This entry seeks the biaxial strain in the (0001) plane at which ScMn2Sb2 (P-3m1) has a volume per atom of 21.60 Å³. A deviation of 0.04 Å³ is accepted. The runs use PBEsol in GPAW. The permitted settings are -2.4, -1.2, 0, +1.2 and +2.4 %. Runs at other settings are not possible.

Starting at 0 % gives a value of 21.06 Å³.

It is known that stretching a crystal usually gives it more volume. The value reached so far is too low. The next run therefore uses +1.2 %. Its result is 21.30 Å³.

By a linear estimate, the target lies near +2.7 %. The next run uses +2.4 %, which is nearest. It gives 21.58 Å³.

The result matches the target of 21.60 Å³ within the tolerance. The search stops after three runs.